Question: at which biaxial strain in the (100) plane does the band gap of MgSiO3 (C2/m) reach 5.330 eV, within 0.040 eV? Answered with r2SCAN calculations in VASP. The crystal structures had been relaxed with LDA before these calculations. The available settings are -3, -1.5, 0, +1.5 and +3 %, and no runs can be made at other values.

Run 1 at 0 % yields 5.553 eV.

Too high. One run does not show which way to go, so a second run is made at -3 %: 5.976 eV.

From a linear estimate, the target lies at about +1.6 %. Running the nearest setting, +1.5 %: 5.334 eV.

This meets the target within the tolerance, and no further runs are needed.